Among 8 crystals that contain tantalum, we look for a longitudinal speed of sound of 6.512 km/s. Anything within 0.100 km/s will do. The longitudinal speed of sound comes from r2SCAN+rVV10 calculations in the unnamed code, done for one candidate after another. Each candidate's volume per atom is known from earlier calculations. The table lists them.

| candidate | volume per atom (Å³) |
|---|---|
| TaAlFe2 (Heusler) | 12.52 |
| TaCu3S4 (P-43m) | 20.20 |
| TaCu3Te4 (P-43m) | 25.68 |
| TaAlPb2O6 (Fm-3m) | 11.97 |
| TaSe2 (Pa-3) | 21.30 |
| TaB2 (P6_3/mmc) | 9.69 |
| TaCu3Se4 (P-43m) | 22.11 |
| TaIr3 (Cu3Au type) | 14.69 |

Here a rule from crystals that contain tantalum helps. As the volume per atom goes up, the longitudinal speed of sound mostly goes down in these crystals. We choose accordingly.

First up: TaSe2. We get a longitudinal speed of sound of 4.443 km/s. Since the value is too low, a crystal with a smaller volume per atom is chosen next. This is TaAlFe2, with 12.52 Å³, and it gives 6.617 km/s. Above the target, so the next candidate should have a larger volume per atom. TaIr3, at 14.69 Å³, gives 5.614 km/s. So far, nothing fits. Our rule, applied to the results, narrows the volume per atom to the range from 12.52 Å³ to 14.69 Å³. We have no untried crystal in that range. The best we found was TaAlFe2, at 6.617 km/s.